## Selecting from crystals of space group P6_3/mmc that contain carbon by formation energy

The task: find one of 8 crystals of space group P6_3/mmc that contain carbon whose formation energy is 0.3532 eV/atom, within 0.0700 eV/atom. We calculate candidates one by one with LDA in GPAW. Here is the volume per atom of each candidate, as known from earlier calculations.

```
candidate,volume per atom (Å³)
SiC,14.114
Nb2GaC,13.813
BaCO3,13.019
SnC,19.551
GeC,15.629
Nb2PC,13.053
V2PC,10.599
Ta2PC,12.998
```

Earlier results for crystals of space group P6_3/mmc that contain carbon show that those with a larger volume per atom mostly have a higher formation energy. We use this to guide the choice.

We start with BaCO3. The result is -2.4728 eV/atom. The result lies below the target. The next candidate needs a larger volume per atom. We take SnC (19.551 Å³) and get 1.3266 eV/atom. This is too high. So we pick a crystal with a smaller volume per atom: GeC, with 15.629 Å³. It gives 0.9242 eV/atom. Above the target. Next comes SiC, with a smaller volume per atom of 14.114 Å³. It gives 0.3363 eV/atom. That matches the target of 0.3532 eV/atom, and we stop here after four runs.